Finding the biaxial strain in the (010) plane at which Ga8GeSnO16 (P-1) reaches a given minimum direct gap

The task is to find the biaxial strain in the (010) plane that brings the minimum direct gap of Ga8GeSnO16 (P-1) to 4.24 eV, within 0.01 eV. Each run is a calculation with HSE06@PBE in GPAW 26.7.0. Each structure had first been relaxed with a different method, r2SCAN. Runs are possible at -3, -2, -1 and 0 %, and at no other setting.

We begin at -2 %. The result is 4.16 eV. The value is too low, but one run gives no direction. A further run at -3 % is needed. It yields 4.24 eV. This is within the tolerance. No further run is needed.